## Search over thickness of a film with (100) faces for a target surface energy of TaW2Si6 (C2/m)

Using r2SCAN in VASP 6.6.1, I searched for the thickness of a film with (100) faces at which TaW2Si6 (C2/m) has a surface energy of 2.149 J/m², within 0.010 J/m². Only the settings 4, 7.9, 11.9 and 15.8 Å are open to calculation here.

The first run, at 7.9 Å, gives 2.373 J/m².

Too high, but from one run alone I could not tell which way to move. A second run at 4 Å gives 2.143 J/m².

That result lies close enough to the target of 2.149 J/m², and the search stops after two runs.